# Finding a crystal with a chosen surface energy among films with (11-20) faces

In this example we had 10 films with (11-20) faces and wanted to find one with a surface energy of 0.9 J/m², within 0.1 J/m². We calculated the surface energy with r2SCAN in the unnamed code, one candidate at a time. Before starting, we collected the mean nearest-neighbour distance of every candidate from earlier calculations, as shown in the following table.

| candidate | crystal structure | film | mean nearest-neighbour distance (Å) |
|---|---|---|---|
| CaSiGe(11-20) | R3m | 5.9 Å | 2.6108 |
| Ti2CN(11-20) | R-3m | 9.0 Å | 2.0488 |
| NbN(11-20) | NiAs type | 6.0 Å | 2.0746 |
| ZrMoN2(11-20) | P-6m2 | 7.4 Å | 2.1048 |
| ZnSnSbAs(11-20) | R3m | 4.3 Å | 2.5239 |
| Al5As3P2(11-20) | R3m | 8.0 Å | 2.3798 |
| SnGeSiC(11-20) | R3m | 5.7 Å | 2.0458 |
| NbSi2(11-20) | P6_422 | 8.7 Å | 2.5451 |
| Sc3AlN4(11-20) | R-3m | 4.6 Å | 2.0541 |
| TiTaCN(11-20) | R3m | 4.6 Å | 2.0884 |

Our choice was guided by earlier results for films with (11-20) faces. In those, a larger mean nearest-neighbour distance had mostly come with a lower surface energy.

We started with SnGeSiC(11-20). Its surface energy was 1.3 J/m². The last value was too high, so we looked for a larger mean nearest-neighbour distance. With 2.0884 Å, TiTaCN(11-20) fit, and it gave 3.3 J/m². With TiTaCN(11-20) the value went the wrong way, even though the rule of thumb said otherwise. The mean nearest-neighbour distance was clearly not the only factor. We kept searching. We were above the target. Following the rule of thumb, we tried CaSiGe(11-20), whose mean nearest-neighbour distance of 2.6108 Å is larger. The result was 1.0 J/m². This crystal met the target of 0.9 J/m² within the tolerance, so we stopped.